Search over biaxial strain in the (001) plane for a target volume per atom in InPS4 (I-4)

At which biaxial strain in the (001) plane does the volume per atom of InPS4 (I-4) reach 26.551 Å³, within 0.050 Å³? Calculations with PBE in VASP answer this. Sampling is restricted to -2, -1, 0, +1 and +2 %, with nothing in between.

Starting at 0 % yields 26.065 Å³. The value so far is too low. Since stretching a crystal usually gives it more volume, the next run moves to +2 %, which gives 26.568 Å³. That meets the target of 26.551 Å³: +2 %, with 26.568 Å³, after two runs. For exactly 26.551 Å³, interpolation gives about +1.93 %.